In search of the right pressure: the density of BaSrNb2O6 (P4/mmm)

At which pressure does the density of BaSrNb2O6 (P4/mmm) reach 6.596 g/cm³, within 0.030 g/cm³? Calculations with r2SCAN in GPAW are used to answer this question. Calculations are available only at the following settings: 0, 5, 10 and 20 GPa.

The search begins at 0 GPa, where the result is 6.263 g/cm³.

It is well established that pressure raises the density. As the current result was too low, the setting 5 GPa was the sensible next choice, and it returned 6.426 g/cm³.

On a linear estimate from the last two runs, the target lies near 10.2 GPa. The nearest setting on offer is 10 GPa, with a result of 6.577 g/cm³.

The value is acceptably close to 6.596 g/cm³, and no further runs are required.